The aim of this search is to find the biaxial strain in its plane at which the electron affinity of MoSe2 (single layer) reaches 3.76 eV, within 0.03 eV. Each setting is checked by a calculation with r2SCAN in VASP 6.6.1. Calculations are limited to a fixed set of settings, namely -2, -1, 0, +1 and +2 %.

Starting at +2 %, the workflow obtains 4.34 eV. With the starting setting at the edge of what is available and its result above the target, the search can only proceed in one direction. It moves to 0 %, where the calculation returns 4.04 eV. Following a straight line through the previous two runs, the target should lie near -1.9 %. The nearest setting that can be used is -2 %, and it yields 3.77 eV. Since the result falls inside the tolerance, the search is complete after three runs.